Which of 10 crystals that contain sulfur has a maximum zone-centre phonon frequency without LO shift of 330.54 cm⁻¹, within 3.00 cm⁻¹? Candidates were calculated one after another with Stillinger-Weber in LAMMPS 22 Jul 2025. As a starting point, the following table gives the bulk modulus of each candidate from earlier calculations.

```
candidate   structure  bulk modulus (GPa)
Hg6TeSe3S2         C2                  55
Zn2Cd2Se3S         Pm                  65
Hg5SeS4            Cm                  65
Hg5Te2Se2S       Imm2                  49
CdHgS2         Pmn2_1                  65
Hg3SeS2         I-4m2                  62
Zn3Te2S          P3m1                  83
Hg3Se2S         I-4m2                  57
Cd5Se4S          Imm2                  55
Zn5Hg3SeS7       P3m1                  84
```

The choice of the next candidate was based on earlier results for crystals that contain sulfur, in which a higher bulk modulus mostly accompanies a higher maximum zone-centre phonon frequency without LO shift.

1. The first candidate, Hg3Se2S, gives a maximum zone-centre phonon frequency without LO shift of 336.99 cm⁻¹.
2. Next, Hg6TeSe3S2 was chosen for its lower bulk modulus of 55 GPa, since the previous value was too high. It yields 333.78 cm⁻¹.
3. Being too high, the value calls for a lower bulk modulus. For Hg5Te2Se2S, with 49 GPa, the result is 329.91 cm⁻¹.

With this result within the tolerance, the crystal meets the target of 330.54 cm⁻¹, and no further candidates were examined.